The search concerns which of 11 crystals that contain silicon has an elastic constant C33 of 380.5 GPa to within 10.0 GPa. Candidates are evaluated one by one using PET-OMat-S in UPET 0.3.1. Earlier calculations provide the mean nearest-neighbour distance of every candidate, and these values are collected below.

\begin{tabular}{lrr}
\hline
candidate & structure & mean nearest-neighbour distance (Å) \\
\hline
Co3PtSi4 & R3 & 2.351 \\
ZrWSi & P3m1 & 2.539 \\
MgSiO3 & R3c & 1.822 \\
Fe4Si3Ge & R3 & 2.288 \\
SiO2 & P4\_2/mnm & 1.774 \\
SrIn2Si2 & P4mm & 2.850 \\
LiFe3Co3Si2Ge2 & R3m & 2.383 \\
Co3Ni2Si10 & R-3m & 2.308 \\
Ta3Co3SiGe2 & P-6 & 2.442 \\
NiPd2RuSi2 & P3m1 & 2.475 \\
Ti6CrSiC4 & P-6m2 & 2.214 \\
\hline
\end{tabular}

Among crystals that contain silicon, a lower elastic constant C33 has mostly been found together with a larger mean nearest-neighbour distance in earlier work. The selection is guided accordingly. SiO2 is calculated first and gives 688.8 GPa. A larger mean nearest-neighbour distance is sought next because the value is too high, and Co3Ni2Si10, with a mean nearest-neighbour distance of 2.308 Å, gives 243.7 GPa. A linear estimate from the last two results puts the target near a mean nearest-neighbour distance of 2.144 Å. The nearest remaining candidate, Ti6CrSiC4, with 2.214 Å, yields 372.6 GPa. The target of 380.5 GPa is thus met by this crystal, and no further candidates were examined.